**Setting the biaxial strain in the (0001) plane to reach a target mean nearest-neighbour distance in Al2Ga2In3As7 (R3m)**

We sought the biaxial strain in the (0001) plane at which the mean nearest-neighbour distance of Al2Ga2In3As7 (R3m) reaches 2.537 Å, within 0.001 Å. The mean nearest-neighbour distance was calculated with PET-OMat-S in UPET. Only -1, -0.5, 0, +0.5 and +1 % are available as settings for the runs.

At -1 %, the result is 2.524 Å. The current result is too low. Because stretching a crystal usually moves its atoms apart, the search moved to -0.5 %, which gave 2.528 Å. A straight line through the last two runs points to about +0.62 %. The run at +0.5 %, the nearest setting, gives 2.535 Å. A straight line through the last two runs reaches the target at about +0.79 %. The nearest available setting is +1 %, which gives 2.538 Å. This meets the target within the tolerance. The search required four runs.